## Selecting among point defects in crystals that contain germanium by substitution energy

Which of 12 point defects in crystals that contain germanium has a substitution energy of 1.97 eV, within 0.10 eV? The substitution energy is calculated with PBEsol in the unnamed code, one candidate at a time. Table: distance to the site's neighbours for each candidate, taken from earlier calculations.

```
candidate   crystal structure                      defect  mean distance to neighbours (Å)
CdCu2GeTe4              I-42m  Bi-doped, cell of 32 atoms                            2.704
W5Si6Ge4                   Cm  Zn-doped, cell of 30 atoms                            2.651
Ag2GeS3                Cmc2_1  Sn-doped, cell of 36 atoms                            2.430
GaIn3GeTe5               Imm2   P-doped, cell of 30 atoms                            2.681
Si3Ge                      Cm  Sb-doped, cell of 24 atoms                            2.581
Ni2Ge                P6_3/mmc  Ga-doped, cell of 36 atoms                            2.518
ZnGeO3                   Pnma  In-doped, cell of 40 atoms                            2.111
GeS2                     Fdd2  Bi-doped, cell of 36 atoms                            2.639
MgGeAs2                 I-42d  Cu-doped, cell of 40 atoms                            2.333
Ge                   P4_32_12  Se-doped, cell of 48 atoms                            2.630
GeSn2Te4                  P-1  Al-doped, cell of 35 atoms                            2.860
Mg2GeO4                spinel  Bi-doped, cell of 56 atoms                            2.095
```

The choice of candidate rests on a trend from earlier results for point defects in crystals that contain germanium. Those with a larger distance to the site's neighbours mostly show a lower substitution energy. The first candidate is Ga-doped Ni2Ge, with a substitution energy of -0.22 eV. This is too low, so the next candidate has a smaller distance to the site's neighbours: Bi-doped Mg2GeO4, at 2.095 Å. It gives 3.24 eV. Joining the last two results by a straight line gives a distance to the site's neighbours of about 2.250 Å. Among those left, Cu-doped MgGeAs2, at 2.333 Å, is nearest. Its result is 1.97 eV. This crystal is the one sought, and the search ends.